The question is which strain along [001] under uniaxial stress brings the band gap of ScAlInN3 (Imm2) to 1.76 eV, within 0.01 eV. Each run uses PBEsol in GPAW. The search is limited to runs at 0, +0.8, +1.6 and +2.4 %.

Starting at 0 % gives 1.89 eV.
The first run used the extreme setting and gave a value that is too high, so only settings on one side remain. The next is +0.8 %, which gives 1.84 eV.
The last two runs, joined by a straight line, point to about +2.08 %. +2.4 % is the closest available and gives 1.72 eV.
On a straight line through the last two points, the target lies at about +1.87 %. A run at the nearest setting, +1.6 %, gives 1.78 eV.
The target of 1.76 eV lies between the results for +1.6 % and +2.4 %, the two neighbouring settings, and is matched by neither within tolerance, so no setting is found. +1.6 % is closest, with 1.78 eV. A linear estimate between them gives about +1.87 %.